Picking out one of the crystals of space group Imm2 by its transverse speed of sound

Here we have 11 crystals of space group Imm2, and we want the one whose transverse speed of sound is 3.3 km/s, within 0.1 km/s. We'll compute transverse speed of sound candidate by candidate with PET-OMat-S in UPET. The table below collects the volume per atom of the candidates, as found in earlier calculations.

```
candidate     volume per atom (Å³)
TiNb3N4                     10.808
Ga3AsP2                     21.782
HfTi2Nb2C2N3                10.884
Hf2NbCN2                    11.713
PtGe2Te2Se                  26.117
In3AsP2                     27.468
TiTa5C3N3                   11.777
MgCdHg3S5                   25.968
Ti3TaAl8                    15.987
Cd3SeS2                     27.343
Nb2GeS                      16.872
```

So to pick the next candidate, we lean on what earlier results show for crystals of space group Imm2: those with a larger volume per atom mostly have a lower transverse speed of sound. The first candidate is MgCdHg3S5, which gives 1.7 km/s. Too low. Next is Nb2GeS, whose volume per atom is smaller at 16.872 Å³, and it gives 3.3 km/s. This one meets the target of 3.3 km/s within the tolerance, which makes it the crystal we were after.